### Which pressure gives Zn2CdHgS4 (Cm) the wanted lattice parameter a

We search for the pressure that brings the lattice parameter a of Zn2CdHgS4 (Cm) to 14.84 Å, with a tolerance of 0.02 Å. Each run uses MACE-MPA-0 in MACE. The calculations can be set up for the following settings and no others: 0, 1.5, 3 and 6 GPa.

We start at 1.5 GPa and obtain 14.93 Å. So far the result is too high. We know that pressure usually shortens the lattice parameters. This points to 6 GPa as the next setting, which gives 14.70 Å. The last two runs define a line that meets the target near 3.3 GPa. Running at 3 GPa, the nearest setting, gives 14.84 Å. The result lies within the tolerance, and the target of 14.84 Å is met after three runs.